Strain along [11-20] under uniaxial stress needed to reach a target minimum direct gap in Ca3Zn6BiAs3P2 (P31m)

At which strain along [11-20] under uniaxial stress does the minimum direct gap of Ca3Zn6BiAs3P2 (P31m) reach 0.184 eV, within 0.008 eV? This is answered here by calculations with PBE in Quantum ESPRESSO 7.5. The data set covers the settings -1.6, -0.8, 0, +0.8 and +1.6 % and no others.

The search starts at 0 %, and the value there is 0.316 eV. Too high so far. A second point is needed to see the direction, and the run at +0.8 % gives 0.246 eV. The last two results, joined by a straight line, reach the target at about +1.51 %. Taking the nearest available setting, +1.6 %, gives 0.185 eV. The value is within the tolerance, which completes the search after three runs.